The lattice parameter a as a selection criterion for crystals of the CsCl type

Out of 13 crystals of the CsCl type we seek one whose lattice parameter a is 3.42 Å to within 0.04 Å, computing the lattice parameter a for one candidate at a time with RPBE in the unnamed plane-wave code. For every candidate, the mean atomic mass is known in advance:

| candidate | mean atomic mass (u) |
|---|---|
| TiCo | 53.4 |
| AlNi | 42.8 |
| CuZn | 64.5 |
| OsSi | 109.2 |
| BeNi | 33.9 |
| LiAg | 57.4 |
| YHg | 144.7 |
| CoAl | 43.0 |
| YRh | 95.9 |
| ScAl | 36.0 |
| LiHg | 103.8 |
| TlI | 165.6 |
| HfCo | 118.7 |

Earlier results for crystals of the CsCl type show that those with a higher mean atomic mass mostly have a larger lattice parameter a. This guides the choice of the next candidate. Candidate 1 is CuZn, giving 3.00 Å. The value is too low, so the search turns to a higher mean atomic mass: LiHg, at 103.8 u, gives 3.42 Å. The deviation is within the tolerance. The crystal sought has therefore been found after two runs.